**Selecting from crystals that contain strontium by formation energy**

Which of 12 crystals that contain strontium has a formation energy of -2.030 eV/atom, within 0.090 eV/atom? We calculate the formation energy with PBEsol in VASP, one candidate at a time.

The following table gives, for every candidate, the volume per atom known from earlier calculations.

| candidate | volume per atom (Å³) |
|---|---|
| SrAs (P-62m) | 30.0 |
| BaSrFeH6 (F-43m) | 12.2 |
| Sr2NbInO6 (Fm-3m) | 13.6 |
| SrRu2PbO6 (Imm2) | 12.0 |
| Sr2PCl (R-3m) | 29.0 |
| Sr2FeRuO6 (P4/mmm) | 11.6 |
| SrCaCd4Sb4 (C2/m) | 28.8 |
| SrGa2CdPd (P4/nmm) | 21.2 |
| Sr2TiPtO6 (I4/m) | 12.0 |
| SrHg2As2 (I4/mmm) | 24.5 |
| SrTiO3 (R-3c) | 11.8 |
| SrNi2O6 (P-31m) | 12.1 |

Within crystals that contain strontium, a crystal with a larger volume per atom mostly also has a higher formation energy, according to earlier results. The choice of the next candidate rests on this.

We take SrRu2PbO6 first and obtain a formation energy of -1.482 eV/atom. This result is too high, so we turn to a crystal with a smaller volume per atom: Sr2FeRuO6, whose volume per atom is 11.6 Å³. It gives -2.014 eV/atom. With this crystal the search reaches its goal. It takes two runs in all.